Volume per atom of SiGe (zinc blende) as a function of strain along [110] under uniaxial stress

The aim is to find the strain along [110] under uniaxial stress at which the volume per atom of SiGe (zinc blende) reaches 21.21 Å³, within 0.01 Å³. Calculations with Tersoff in LAMMPS 22 Jul 2025 are used to answer this. Because the runs were restricted to -0.5, 0, +0.5 and +1 %, intermediate settings are not considered here.

For the first run, at +0.5 %, the value obtained is 21.33 Å³.

Given that stretching a crystal usually gives it more volume, and that the present value is too high, the setting -0.5 % follows. Its result is 21.21 Å³. The target is reached at -0.5 %, which gives 21.21 Å³. In total, two runs were made.